Calculations with GFN1-xTB in tblite 0.8.0 are used to determine the biaxial strain in the (001) plane at which the mean nearest-neighbour distance of AlGa3AsP3 (Cm) equals 2.4296 Å, within a tolerance of 0.0020 Å. Each run must use one of the following settings: -1.5, 0, +1.5 and +3 %.

We begin at 0 % and obtain 2.4131 Å. Because the current value is too low and stretching a crystal usually moves its atoms apart, the setting is moved accordingly. The run at +3 % gives 2.4340 Å.

The runs at 0 % and +3 % fall on either side of the target, so we continue at +1.5 % and obtain 2.4241 Å. Although the target of 2.4296 Å lies between the results for +1.5 % and +3 %, which are adjacent among the available settings, neither is close enough. Setting +3 % comes closest, with 2.4340 Å. Interpolating linearly, the target would be reached at about +2.3 %.